## Search over biaxial strain in the (10-10) plane for a given mean nearest-neighbour distance of Si3Ge3N8 (R3)

Which biaxial strain in the (10-10) plane brings the mean nearest-neighbour distance of Si3Ge3N8 (R3) to 1.750 Å, within 0.001 Å? Calculations with PBEsol, done in Quantum ESPRESSO, settle this. Only the settings -2.4, -1.6, -0.8 and 0 % can be computed.

Start at 0 %. The run gives 1.766 Å.

Result so far: too high. From physics, stretching a crystal usually moves its atoms apart. The search therefore continues with −1.6 %, which gives 1.756 Å.

A linear estimate from the last two runs gives about −2.56 %. The run is made at −2.4 %, the nearest setting. Result: 1.751 Å.

The target 1.750 Å is met within the tolerance. The search ends here.

Each run described above appears in the table, in the order in which it was made.

| strain (%) | mean nearest-neighbour distance (Å) |
|---|---|
| 0 | 1.766 |
| −1.6 | 1.756 |
| −2.4 | 1.751 |